We sought the biaxial strain in the (001) plane at which the mean nearest-neighbour distance of TaWN2 (Cm) reaches 2.0080 Å to within 0.0009 Å, using PBEsol calculations in Quantum ESPRESSO. Runs are available at -1.6, -0.8, 0, +0.8 and +1.6 % and at no other settings.

The first calculation, at 0 %, gave 2.0146 Å. The current result was too high, and given that stretching a crystal usually moves its atoms apart, the appropriate next setting was −1.6 %. This run returned 2.0059 Å. Since the target falls between the values obtained at −1.6 % and 0 %, we chose −0.8 %, which lies between them, and obtained 2.0106 Å. Although the target of 2.0080 Å is bracketed by the results for −1.6 % and −0.8 %, two neighbouring settings, neither lies within the tolerance, so the search stops without a match. The closest result is 2.0059 Å, obtained with −1.6 %. Interpolating linearly, the target would be reached at roughly −1.24 %.